For HfPbO3 (cubic perovskite), the pressure is sought that yields a lattice parameter a of 4.04 Å, with a tolerance of 0.01 Å. Answers are obtained from SevenNet-l3i5 calculations carried out with SevenNet. Runs could be performed exclusively at 0, 4, 8 and 16 GPa, and no intermediate settings were considered.

At 0 GPa, the first result is 4.16 Å. The current value is too high. As pressure usually shortens the lattice parameters, the appropriate next setting is 8 GPa, for which the calculation returned 4.10 Å. The straight line through the preceding two runs meets the target at roughly 16.0 GPa. At the nearest available setting, 16 GPa, the result is 4.04 Å. The value thus meets the target of 4.04 Å within the stated tolerance, and the search ends here after three runs.